### Finding the biaxial strain in the (110) plane that gives GaAs (zinc blende) a target volume per atom

We want the biaxial strain in the (110) plane at which GaAs (zinc blende) has a volume per atom of 23.397 Å³, give or take 0.050 Å³. The runs below use PBEsol+D3 in SIESTA. The choice is limited to -1, 0, +1 and +2 %, so any answer has to be one of those.

Starting at 0 %, the run gives 22.711 Å³.

The value so far is too low. Since stretching a crystal usually gives it more volume, the next setting to try is +1 %, and that gives 23.037 Å³.

Fitting a straight line to the last two runs suggests +2.1 %. The closest setting on offer is +2 %, and the result is 23.377 Å³.

The result is within the tolerance around the target, which ends the search after three runs.